The task is to find which of 12 crystals of three elements has a band gap of 0.761 eV, within 0.070 eV. The band gap is calculated for one candidate at a time, with PBE+D3(BJ) in CP2K. For each candidate, the formation energy is known from previous calculations. The table collects these values.

| candidate | structure | formation energy (eV/atom) |
|---|---|---|
| CdSnO3 | R-3 | -1.35 |
| Zn3TeSe2 | P-3m1 | -0.36 |
| BiTeCl | P6_3mc | -0.64 |
| LiGaO2 | P4/mmm | -1.90 |
| Al2PN | P-4m2 | -0.78 |
| Zn5CdSe6 | Amm2 | -0.32 |
| Al4Sb3P | Pmm2 | -0.20 |
| Ge2SeS3 | Cm | -0.32 |
| MgZnO2 | P3m1 | -2.03 |
| Sb4Te3S3 | P2/m | -0.19 |
| Lu2MgS4 | spinel | -2.03 |
| LiBiO3 | R-3c | -1.23 |

The candidates are crystals of three elements. For such crystals of three elements, earlier results link a higher formation energy with a smaller band gap in most cases. The choice relies on this link. The opening candidate is Al4Sb3P, with a result of 0.622 eV. The result is below the target. So a crystal with a lower formation energy comes next: Zn3TeSe2, at -0.36 eV/atom. It yields 0.000 eV. Against the rule of thumb, Zn3TeSe2 moved the value away from the target. The formation energy does not settle everything. The search carries on. Since the result falls short of the target, the next candidate should have a lower formation energy. LiBiO3, at -1.23 eV/atom, is selected and yields 0.470 eV. A linear estimate from the last two results points to a formation energy near -1.77 eV/atom. The closest candidate left is LiGaO2, with -1.90 eV/atom. Its result is 0.809 eV. That is the crystal looked for. No further candidates are needed.